### Dependence of the band gap of GaSb (zinc blende) on the shear strain ε_xy and choice of a working point

We look for the shear strain ε_xy that brings the band gap of GaSb (zinc blende) to 0.31 eV within 0.01 eV, calculating with r2SCAN in the unnamed plane-wave code. We can perform runs at 0, +0.57, +0.86, +1.14, +1.43, +1.71 and +2 %, but at no other settings.

We begin at 0 %, which yields 0.41 eV. The value obtained at the extreme setting used first is too high. This leaves only the settings on one side to be examined, beginning with +0.57 %, for which the calculation gives 0.37 eV.

From the last two results a linear estimate of +1.43 % follows. The nearest available setting to this is +1.43 %, which gives 0.29 eV. A straight line through the last two runs reaches the target at about +1.21 %. The nearest available setting is +1.14 %, which gives 0.32 eV. The deviation from the target is now within the tolerance. The search therefore ends after four runs.